To locate the strain along [11-20] under uniaxial stress that brings the minimum direct gap of LiNbO2 (P6_3/mmc) to 2.59 eV (tolerance 0.01 eV), we carried out a series of G0W0@HSE06 calculations with VASP. These calculations were performed on structures relaxed earlier with r2SCAN. Calculations are available only at the following settings: -3, -2, -1 and 0 %.

An initial calculation at -3 % yields 2.53 eV.

A value below the target at the limiting setting restricted the search to the settings on the opposite side. Accordingly, -1 % was chosen for the second run, and it gave 2.65 eV.

A linear estimate from the last two results places the target near -2.0 %. At the closest available setting, -2 %, we obtain 2.59 eV.

The target is thus met at -2 %, where the calculation gives 2.59 eV.